Biaxial strain in the (0001) plane and the mean nearest-neighbour distance of HfSnSe2S2 (P3m1)

The task is to find the biaxial strain in the (0001) plane at which the mean nearest-neighbour distance of HfSnSe2S2 (P3m1) reaches 2.5962 Å, within 0.0020 Å. PBE+D3(BJ) calculations in VASP provide the answer. We can run calculations only at -3.6, -2.4, -1.2 and 0 %.

At 0 %, the first run yields 2.6077 Å. The current result is too high, and stretching a crystal usually moves its atoms apart. The search therefore tries -1.2 % next and obtains 2.5970 Å. That meets the target of 2.5962 Å within the tolerance, and the search stops.